### Search over the thickness of a film with (110) faces for a target band gap in InP (zinc blende)

We determine the thickness of a film with (110) faces at which the band gap of InP (zinc blende) reaches 1.721 eV within 0.040 eV, using PBEsol calculations in Quantum ESPRESSO. Calculations are available only at the following settings: 4.2, 8.3, 12.5 and 16.6 Å.

The first run, at 12.5 Å, gives 1.065 eV. The result is below the target. A single run does not indicate the direction, so 16.6 Å is tested next, giving 0.955 eV. The result moved further from the target, so the setting is reversed to 8.3 Å, yielding 1.265 eV. The target is not yet reached, though the direction is correct. At 4.2 Å the result is 1.696 eV. This agrees with the target within the tolerance. The search ends after four runs.